The question for this part of the work was at what pressure the mean nearest-neighbour distance of Ge9Sn (Imm2) comes to 2.46 Å, within 0.01 Å. We answered it with PBE+D3 calculations in CP2K. The calculations could only be carried out at 0, 2, 4 and 6 GPa, so the answer has to be read from these settings.

A first run at 6 GPa yielded 2.44 Å. The value obtained so far was too low, and since pressure usually brings the atoms closer together, the search moved to 4 GPa, which gave 2.46 Å. This brought the search to an end after two runs: the setting 4 GPa gives 2.46 Å, as close to 2.46 Å as required.